Search over biaxial strain in the (100) plane for a target mean nearest-neighbour distance in TeSe2 (C2/m)

The target is a mean nearest-neighbour distance of 2.545 Å for TeSe2 (C2/m), within 0.001 Å. To find the biaxial strain in the (100) plane that gives it, runs with rev-vdW-DF2 in VASP were made. At present, runs can be set up at -4.5, -3, -1.5 and 0 % only.

A first run at 0 % results in 2.554 Å. So far the value is too high. Since stretching a crystal usually moves its atoms apart, the next setting lies on the side that corrects this, and -1.5 % gives 2.549 Å.

From a linear estimate through the last two runs, the target lies at about -2.7 %. The closest setting, -3 %, gives 2.545 Å. This lies within the tolerance, and the search ends here.

All runs described above are listed below in the order in which they were made.

```
strain (%)  mean nearest-neighbour distance (Å)
0                                         2.554
-1.5                                      2.549
-3                                        2.545
```